### HfSe2 (CdI2 type): adjusting biaxial strain in the (0001) plane to reach a given volume per atom

At what biaxial strain in the (0001) plane does the volume per atom of HfSe2 (CdI2 type) reach 25.02 Å³, within 0.03 Å³? We answer this with r2SCAN+rVV10 calculations in VASP 6.6.1. The settings open to us are limited to -0.5, 0, +0.5 and +1 %.

Starting at +1 %, we obtain 25.58 Å³. The current value is too high. As stretching a crystal usually gives it more volume, +0.5 % is the sensible next step, and it gives 25.39 Å³. The last two points, joined by a straight line, meet the target at about -0.47 %. We used -0.5 %, the nearest setting, which gives 25.00 Å³. That is within the tolerance of the target, so the search stops here.